Searching among crystals that contain tantalum for a chosen formation energy

Calculations with PBEsol in the unnamed code are made one candidate at a time, to find which of 13 crystals that contain tantalum has a formation energy of −0.7464 eV/atom, within 0.0500 eV/atom.

Each candidate's mean nearest-neighbour distance has been calculated before, and the values are listed below.

\begin{tabular}{lrr}
\hline
candidate & structure & mean nearest-neighbour distance (Å) \\
\hline
Ta3PdSi4 & Pm & 2.460 \\
Ta5V & Cmmm & 2.759 \\
TaW5Mo2 & I4/mmm & 2.737 \\
Ti2Ta2VC5 & R-3m & 2.154 \\
ZrTa8Nb & P-1 & 2.825 \\
TaNbW2 & Cmm2 & 2.728 \\
Ta2Nb3CN4 & Amm2 & 2.212 \\
Ta2Re3 & R-3m & 2.717 \\
Ta2NbCo2Cu & I4/mmm & 2.646 \\
Ta8Co & I4/mmm & 2.756 \\
TaV & CsCl type & 2.712 \\
TaNbGa2O8 & I-42d & 1.964 \\
TaW3 & P4/mmm & 2.746 \\
\hline
\end{tabular}

Previous results offer a hint for crystals that contain tantalum: where the mean nearest-neighbour distance is larger, the formation energy is mostly higher too.

To begin, TaNbW2 is calculated. Its formation energy is −0.0457 eV/atom.

Too high, then. Next is Ta3PdSi4, whose mean nearest-neighbour distance of 2.460 Å is smaller, and it yields −0.3712 eV/atom.

A linear estimate aims at a mean nearest-neighbour distance of about 2.151 Å, and Ti2Ta2VC5, at 2.154 Å, is the nearest candidate remaining. It gives −0.7619 eV/atom.

This crystal fits, and the search ends here.